We look for the biaxial strain in the (0001) plane that brings the minimum direct gap of MgGeN2 (R-3m) to 2.464 eV, with a tolerance of 0.030 eV, using PBEsol calculations in the unnamed code. The runs are restricted to -2, -1, 0, +1 and +2 %, and no other settings can be used.

At 0 %, the first calculation gives 2.824 eV. This is too high. With only one run it is not clear which way to go, so a second run is made at +1 %. It gives 2.713 eV. The last step went in the right direction but not far enough, so the next run is at +2 %. It gives 2.475 eV. As this falls within the tolerance, we stop the search, having made three runs in total.